# A target formation energy among crystals of space group P4/mmm

A formation energy of -2.5821 eV/atom, within 0.1000 eV/atom, is the target for a search among 11 crystals of space group P4/mmm. Each candidate is calculated in turn with r2SCAN in the unnamed plane-wave code. For each candidate, the mean nearest-neighbour distance has been obtained in earlier calculations. The values are as follows.

| candidate | mean nearest-neighbour distance (Å) |
|---|---|
| Li5HfAs2N | 2.240 |
| Zr3GeO8 | 2.165 |
| Sc2CN | 2.292 |
| Y3Zn2Cu | 3.041 |
| NbMo | 2.775 |
| GaInTeSe | 2.862 |
| SrCaNb2O6 | 2.174 |
| Sc2GaCu | 2.855 |
| SrYFe2O5 | 2.097 |
| Hf3TiO8 | 2.158 |
| InCu2Au | 2.738 |

For crystals of space group P4/mmm, earlier results indicate that the formation energy is mostly higher where the mean nearest-neighbour distance is larger. Candidates are chosen accordingly.

1. For InCu2Au, the first candidate, a formation energy of -0.0596 eV/atom is obtained.
2. A smaller mean nearest-neighbour distance is sought because the last value is too high. The candidate SrYFe2O5 (2.097 Å) is taken and gives -2.5127 eV/atom.

This result is close enough to -2.5821 eV/atom, and the crystal is taken as the one sought. In total, two runs were made.